Target for this search: an elastic constant C12 of 22.09 GPa, within 4.00 GPa, among 8 crystals that contain iodine. The candidates are calculated one by one with PET-OMAD-S in UPET. From previous calculations, the following values of the volume per atom are known for the candidates.

```
candidate	structure	volume per atom (Å³)
Al2Pt4P3I3	P3m1	20.600
AlCu2IN2	I-4m2	13.037
BaIF	P4/nmm	27.989
Cu2HgI4	P-42m	32.219
ScSnSe2I	I-4m2	32.362
Sr2PI	R-3m	33.271
MgZr2IN3	P4/mmm	15.107
Cs2SnI6	Fm-3m	42.620
```

Previous results for crystals that contain iodine point to an opposing tendency, namely that a larger volume per atom mostly accompanies a lower elastic constant C12. This informs the choice. The search began with MgZr2IN3. Its elastic constant C12 came out as 122.38 GPa. Too high. Following the rule of thumb, Sr2PI was chosen next for its larger volume per atom of 33.271 Å³, and it gave 14.76 GPa. A linear estimate from the last two results placed the target at a volume per atom of about 32.034 Å³. The nearest candidate left was Cu2HgI4 (32.219 Å³), which gave 19.98 GPa. The result matches the target of 22.09 GPa, so this is the crystal that was looked for. The search took three runs.